For SiGe (zinc blende), the pressure giving a change in volume per atom of −1.642 % (within 0.080 %) is determined by a series of Tersoff runs in LAMMPS. No settings other than 0.5, 1, 1.5 and 2 GPa were considered in the runs.

The search is started at 1 GPa, which gives −1.124 %. The value is too high. Since one run does not show which way to go, a second run is made at 0.5 GPa, giving −0.571 %. The target is estimated at about 1.47 GPa by a straight line through the last two points. A run at 1.5 GPa, the nearest available setting, gives −1.662 %. This result lies within the tolerance, so no further runs are made.